## Finding the pressure that gives Al2Cu5Pt (R-3m) a chosen lattice parameter a

The task is to find the pressure at which the lattice parameter a of Al2Cu5Pt (R-3m) reaches 4.093 Å, within 0.002 Å. We answer this with PET-OMAD-S calculations in UPET 0.3.1. Calculations are available only at the following settings: 0, 2, 4 and 6 GPa.

The search begins with a run at 0 GPa, which gives 4.126 Å. The next run uses 4 GPa. It was chosen because the value so far is too high and because pressure usually shortens the lattice parameters. The result is 4.092 Å. That is close enough to 4.093 Å to fall within the tolerance, and the search stops after two runs. Exactly 4.093 Å would correspond to about 3.88 GPa, interpolated between the runs.